Among 9 crystals of space group R3 that contain antimony, a maximum zone-centre phonon frequency without LO shift of 175.27 cm⁻¹ (tolerance 9.00 cm⁻¹) is sought. Each candidate is calculated in turn with PET-OMAD-S using UPET. Each candidate's mean atomic mass is available in advance, as listed here.

<table>
<tr><th>candidate</th><th>mean atomic mass (u)</th></tr>
<tr><td>SrSnSb</td><td>109.4</td></tr>
<tr><td>SrGeSb</td><td>94.0</td></tr>
<tr><td>InAu4Sb</td><td>170.7</td></tr>
<tr><td>SrSiSb</td><td>79.2</td></tr>
<tr><td>Al6SbAs4P</td><td>51.2</td></tr>
<tr><td>Ga6SbAs4P</td><td>72.6</td></tr>
<tr><td>Ag6SbPS6</td><td>70.9</td></tr>
<tr><td>AlGa7Sb2As6</td><td>75.5</td></tr>
<tr><td>SrGaSb</td><td>93.0</td></tr>
</table>

For crystals of space group R3 that contain antimony, previous results link a higher mean atomic mass to a lower maximum zone-centre phonon frequency without LO shift in most cases, which informs the next choice.

Run 1 is SrGaSb. Its maximum zone-centre phonon frequency without LO shift is 216.30 cm⁻¹. The result exceeds the target. Next is a crystal with a higher mean atomic mass, SrSnSb (109.4 u), which gives 170.06 cm⁻¹. This is the crystal that was looked for, after two runs.